For MoB2 (P6/mmm), we seek the pressure that brings the change in volume per atom to -3.3 %, allowing a deviation of 0.2 %. The values come from unnamed-code calculations with PBEsol. Calculations are available at 4, 8, 12 and 16 GPa and at no other settings.

The search opens with a run at 16 GPa, which gives -4.5 %. Too low a value from the first run, made at the end of the available range, leaves only one direction open. The next run therefore uses 8 GPa and gives -2.4 %. Drawing a straight line through the two latest points, one expects the target at roughly 11.4 GPa. At 12 GPa, the nearest setting available, the calculation gives -3.4 %. Since this falls within the tolerance, the search is complete.

In the table below, the runs are listed once more, in the order in which they were performed.

| pressure (GPa) | change in volume (%) |
|---|---|
| 16 | -4.5 |
| 8 | -2.4 |
| 12 | -3.4 |